Calculations with PBEsol in GPAW 26.7.0 are used to determine the share of Te replaced by Se at which ZrTe (NiAs type) attains a volume per atom of 22.965 Å³, to within 0.200 Å³. Runs are possible at no settings other than 0, 33.3, 50, 83.3 and 100 %, so the question can be answered only to within the spacing of this set.

The search opens with a run at 83.3 %, which gives 19.861 Å³. The value so far lies below the target, but one run alone does not reveal the direction in which to move, so a second is made at 100 %, giving 19.206 Å³.

Taking the last two results as lying on a straight line gives an estimate of about 4 % for the target. The closest setting available is 0 %, where the calculation gives 23.012 Å³. With this value inside the tolerance, the search comes to an end.